One candidate at a time, the mean nearest-neighbour distance of 9 crystals that contain rhenium is calculated with SevenNet-l3i5 in SevenNet until one lies within 0.03 Å of 2.17 Å.

Already known for all candidates, the mean atomic mass is listed below.

\begin{tabular}{lrr}
\hline
candidate & structure & mean atomic mass (u) \\
\hline
Sr2CdReO6 & Fm-3m & 57 \\
InRePb2O6 & Fm-3m & 81 \\
Sr2LiReO6 & Fm-3m & 46 \\
NaCuRe2O8 & I-4 & 49 \\
Mn3In4Ni8Re & Pm-3m & 80 \\
NbReB & Fmmm & 97 \\
Al2Re & CdI2 type & 80 \\
Co2ReWP2 & Pmn2\_1 & 92 \\
LiReO4 & Fd-3m & 43 \\
\hline
\end{tabular}

In earlier results for crystals that contain rhenium, the mean nearest-neighbour distance is mostly larger where the mean atomic mass is higher. This is used to choose the next candidate.

A first calculation, for LiReO4, yields a mean nearest-neighbour distance of 1.81 Å. With the result too low, Mn3In4Ni8Re is chosen for its higher mean atomic mass of 80 u. It yields 2.61 Å. The last two results, joined by a straight line, point to a mean atomic mass near 60 u. Next is Sr2CdReO6, whose mean atomic mass of 57 u is closest, and it gives 2.16 Å. Here the search stops, since this crystal meets the target within the tolerance.